We sought the share of Ir replaced by Ag at which the lattice parameter a of Ir (fcc) reaches 3.839 Å, within 0.001 Å. The lattice parameter a was calculated with HSE06 in the unnamed code. Only 0, 1.85, 3.7 and 6.25 % are available as settings for the runs.

A first calculation at 3.7 % yields 3.833 Å.

Too low. The next run, at 6.25 %, shows which way to go: it gives 3.839 Å.

This is within the tolerance, and the search ends.